From 10 mercury-doped crystals, a crystal is to be identified whose change in volume per atom is 2.66 %, within 0.10 %. The change in volume per atom is obtained one candidate at a time from PBEsol calculations in VASP. Earlier calculations give the following values of distance to the site's neighbours for the candidates.

```
candidate    crystal structure                                                                defect  mean distance to neighbours (Å)
Al2AsP                     R3m  Hg-doped, +4.5% biaxial strain in the (0001) plane, cell of 28 atoms                           2.6095
B6P5N                       Cm                                            Hg-doped, cell of 48 atoms                           2.1933
LuCu2O4                 I4_1/a                                            Hg-doped, cell of 28 atoms                           2.2340
Na3BiO4                   P2/c                                            Hg-doped, cell of 32 atoms                           2.4347
AlGaO3                     R-3                                            Hg-doped, cell of 40 atoms                           2.2346
Sc4AlN5                   R-3m                                            Hg-doped, cell of 40 atoms                           2.2994
AlAs                    Cmc2_1   Hg-doped, −1% biaxial strain in the (10-10) plane, cell of 32 atoms                           2.5915
AlGa2In3Sb6                 Cm                                            Hg-doped, cell of 24 atoms                           2.7659
AlGaIn2O6                   R3                                            Hg-doped, cell of 40 atoms                           2.2620
Al2GaInN4                P-42m                                            Hg-doped, cell of 32 atoms                           2.2463
```

Among mercury-doped crystals, the change in volume per atom has in earlier results mostly fallen as the distance to the site's neighbours rises, and the search is guided accordingly.

1. The search begins with Hg-doped Al2AsP. Its change in volume per atom is calculated to be -0.06 %.
2. Since the value is too low, a candidate with a smaller distance to the site's neighbours is chosen, namely Hg-doped AlGaIn2O6 (2.2620 Å). The calculation gives 3.72 %.
3. A straight line through the last two results puts the target at a distance to the site's neighbours of about 2.3594 Å. Of the crystals left, Hg-doped Sc4AlN5 comes nearest, with 2.2994 Å. It gives 2.61 %.

This crystal is therefore the one sought, and the search ends.